## Progress on matching a set volume per atom among crystals of space group P3m1 that contain fluorine

We set out to find which of 9 crystals of space group P3m1 that contain fluorine has a volume per atom of 12.10 Å³, within 0.40 Å³, calculating the volume per atom with PBE in VASP for one candidate at a time.

The mean atomic mass of every candidate is already known and is listed in the table below.

| candidate | mean atomic mass (u) |
|---|---|
| WCl3F2 | 54.7 |
| TaF | 100.0 |
| Al3Si2F | 26.0 |
| HfSiF | 75.2 |
| InH2F3 | 29.0 |
| DyMgF | 68.6 |
| LiF2 | 15.0 |
| BaMnF2 | 57.6 |
| Y2SiClF | 52.1 |

Among crystals of space group P3m1 that contain fluorine, a higher mean atomic mass has generally gone together with a larger volume per atom in earlier results, so the search was steered accordingly. Our starting point was DyMgF, for which the calculation gave 21.07 Å³. That was higher than wanted, so the search continued with LiF2, which has a lower mean atomic mass at 15.0 u. Its result was 12.13 Å³. With this result the sought crystal had been found, and no further candidates were examined.